The question here concerns Ti2CN (Pmmn): what strain along [010] under uniaxial stress brings its density to 5.210 g/cm³, give or take 0.004 g/cm³? Calculations with PBEsol, carried out in VASP, provide the answer. The settings available for the runs are limited to -0.8, 0, +0.8 and +1.6 %.

A first calculation at +0.8 % returns 5.239 g/cm³. The result up to this point is too high. It is known that stretching a crystal usually lowers its density, so the setting has to be shifted accordingly, and with +1.6 % the calculation gives 5.211 g/cm³. This meets the target of 5.210 g/cm³ within the tolerance, and so the search is finished.